Search over pressure for a given volume per atom of BeTe (zinc blende)

For BeTe (zinc blende), the volume per atom depends on the pressure. Runs with LDA in Quantum ESPRESSO find the pressure that gives 20.837 Å³, within 0.030 Å³. The available settings are 0, 0.5, 1, 1.5 and 2 GPa. No other setting can be run.

Run 1 is at 0 GPa. It gives 21.457 Å³. Result so far: too high. From physics, pressure lowers the volume per atom. The search therefore continues with 0.5 GPa, which gives 21.295 Å³.

A straight line through the last two runs reaches the target at about 1.91 GPa. The nearest available setting is 2 GPa. It gives 20.840 Å³. The result is close enough to the target. No further run is needed.

Each run described above appears in the table, in the order in which it was made.

| pressure (GPa) | volume per atom (Å³) |
|---|---|
| 0 | 21.457 |
| 0.5 | 21.295 |
| 2 | 20.840 |